### Locating the biaxial strain in the (001) plane that yields the required mean nearest-neighbour distance in Pb2TeSe (P4/mmm)

To find the biaxial strain in the (001) plane giving Pb2TeSe (P4/mmm) a mean nearest-neighbour distance of 3.1295 Å (tolerance 0.0006 Å), a series of PBEsol calculations was carried out in VASP 6.6.1. Calculations are available only at 0, +1, +2 and +3 %.

The search begins at 0 %, which gives 3.1418 Å. With the first result too high at an end of the range, only one side of the settings was left to try. Setting +1 % came next and yielded 3.1385 Å. A linear estimate from the last two runs puts the target at roughly +3.7 %. The closest setting available is +3 %, and it gives 3.1295 Å. This meets the target within the tolerance, so the search is complete after three runs.